Finding the pressure that gives Zr5CuPb3 (P6_3/mcm) a chosen volume per atom

We seek the pressure at which Zr5CuPb3 (P6_3/mcm) has a volume per atom of 22.012 Å³, to within 0.020 Å³, and we use PBE in the unnamed code to find it. We can run the calculation only at 0, 0.5, 1 and 2 GPa.

A first calculation at 2 GPa returns 21.698 Å³.

So far the value is too low. Given that pressure lowers the volume per atom, the search turns to 0.5 GPa, where the calculation yields 22.003 Å³. This lies within the tolerance, and the search ends after two runs.